The biaxial strain in the (0001) plane that gives Co3Cu4 (R-3m) a chosen density

For Co3Cu4 (R-3m), the density depends on biaxial strain in the (0001) plane. The aim is a value of 8.753 g/cm³, within 0.020 g/cm³. The calculations are done with PET-OMat-S in UPET. The settings at which a calculation may be performed are restricted to 0, +1, +2 and +3 %.

Start at 0 %. The result is 8.989 g/cm³. So far the result was too high. It is known that stretching a crystal usually lowers its density. That pointed to +2 % as the next setting. The run gave 8.744 g/cm³. This is within the tolerance. The search ends here.